Search over thickness of a film with (001) faces for a given mean nearest-neighbour distance in Ag (fcc)

PBEsol calculations in Quantum ESPRESSO are used to find at which thickness of a film with (001) faces the mean nearest-neighbour distance of Ag (fcc) equals 2.8426 Å, within 0.0004 Å. The accessible settings are limited to 4.1, 6.2, 8.2 and 10.3 Å, and no intermediate values can be run.

Starting at 6.2 Å, the result is 2.8419 Å. The result lies below the target, but one run cannot tell which way to move. At 10.3 Å, the second run gives 2.8441 Å. Since the results at 6.2 Å and 10.3 Å bracket the target, 8.2 Å is tried next and gives 2.8428 Å. This is within the tolerance of the target, and the search ends.

Listed in the following table are all runs, in the order they were made.

```
thickness (Å)  mean nearest-neighbour distance (Å)
6.2                                         2.8419
10.3                                        2.8441
8.2                                         2.8428
```